Screening of crystals that contain indium for a target value of minimum direct gap

A crystal with a minimum direct gap of 0.760 eV, within a tolerance of 0.080 eV, is sought among 11 crystals that contain indium. Calculations are performed one crystal at a time, with G0W0@PBE in ABINIT 10.8.3. All structures were relaxed beforehand with PBEsol, and these geometries were kept for the present calculations. The mean atomic mass is known for all candidates, as shown in the table.

| candidate | structure | mean atomic mass (u) |
|---|---|---|
| AlIn2As3 | P3m1 | 80.23 |
| GaInAsP | Pmm2 | 72.61 |
| AlInP2 | P-4m2 | 50.94 |
| Ga2InAsP2 | P3m1 | 65.19 |
| AlInAsP | P3m1 | 61.92 |
| RbCaInP2 | P-4m2 | 60.46 |
| GaIn2P3 | P3m1 | 65.38 |
| NbInO4 | P-4m2 | 45.29 |
| Al2InAs2P | Cm | 58.27 |
| GaInN2 | P-4m2 | 53.14 |
| Al2InP3 | P3m1 | 43.62 |

For crystals that contain indium, earlier results indicate that the minimum direct gap is mostly smaller where the mean atomic mass is higher. The candidates are chosen on this basis.

The search begins with AlInP2, giving 2.456 eV.

As the last result is too high, GaInAsP, with a higher mean atomic mass (72.61 u), was calculated next and gave 0.809 eV.

With this result inside the tolerance, the search among the crystals was concluded after two runs.